The question is at which biaxial strain in the (10-10) plane the maximum zone-centre phonon frequency without LO shift of CaAuAs (P6_3/mmc) reaches 221 cm⁻¹, within 1 cm⁻¹. We answer it with PBEsol calculations in VASP. Keep in mind that the calculations are available at -1, 0, +1 and +2 % and at no other settings.

We start at 0 %. This gives 215 cm⁻¹.
Too low. One run is not enough to know which way to go, so the next run is at +2 %. It gives 205 cm⁻¹.
The last two runs suggest, by a straight line, a setting of about -1.2 %. At -1 %, the closest available, the result is 221 cm⁻¹.
That result is close enough to the target, and the search ends.